## A target electron affinity among films with (100) faces that contain oxygen

Problem: which of 13 films with (100) faces that contain oxygen has an electron affinity of 3.2 eV, within 0.1 eV? The electron affinity is calculated with r2SCAN in VASP 6.6.1, one candidate at a time. The geometries come from an earlier relaxation with PBEsol.

The following table lists the band gap of each candidate, known from earlier calculations.

| candidate | crystal structure | film | band gap (eV) |
|---|---|---|---|
| Ca2SnO4(100) | Pbam | 8.6 Å | 2.118 |
| TiGeO4(100) | Pmn2_1 | 8.7 Å | 2.665 |
| Mg4ZnO5(100) | – | 13 Å, Mg at the surface | 0.522 |
| SiGeN2O(100) | P2_1 | 9.6 Å | 3.459 |
| Bi2SeO2(100) | I4/mmm | 7.7 Å | 1.714 |
| Ga2O3(100) | C2/m | 17.9 Å | 2.902 |
| SrHfO3(100) | I4/mcm | 11.4 Å | 4.465 |
| ZrTiO4(100) | Pmn2_1 | 3.9 Å | 4.726 |
| Hf5Se2O8(100) | – | 12 Å, Se at the surface | 0.623 |
| KLaTiO4(100) | P4/nmm | 9.5 Å | 2.920 |
| HfO2(100) | P4_2/nmc | 10.7 Å | 4.310 |
| GeSnO4(100) | P-42_1m | 9.2 Å | 2.198 |
| NbAlO4(100) | C2/m | 11.6 Å | 3.798 |

Within films with (100) faces that contain oxygen, earlier results show that candidates with a larger band gap mostly have a smaller electron affinity. The next candidate is chosen accordingly.

We start with TiGeO4(100). The result is 4.1 eV.

The value is above the target. The next candidate, NbAlO4(100), has a larger band gap of 3.798 eV and yields 4.3 eV.

NbAlO4(100) breaks the rule of thumb: its result is further from the target. Other factors than the band gap matter here. The search continues. To lower the result, ZrTiO4(100) is taken next, with a larger band gap of 4.726 eV. It gives 3.2 eV.

The result is within the tolerance, so this is the crystal that was looked for.